### Electronic permittivity of Na2MgSe2 (P-4m2) as a function of share of Se replaced by S

We sought the share of Se replaced by S at which the electronic permittivity of Na2MgSe2 (P-4m2) reaches 3.95 within 0.02, using PBEsol calculations in VASP 6.6.1. Calculations are available only at the following settings: 0, 25, 50, 75 and 100 %.

We began at 75 %, which yields 3.61. This is too low, and since the direction of change is not yet known, a second run was made at 25 %. It gives 3.84.

Drawing a straight line through the two most recent runs gives an estimate of about 1 %. The nearest setting available is 0 %, which yields 3.94. The tolerance is thus satisfied, and the search terminates after three runs.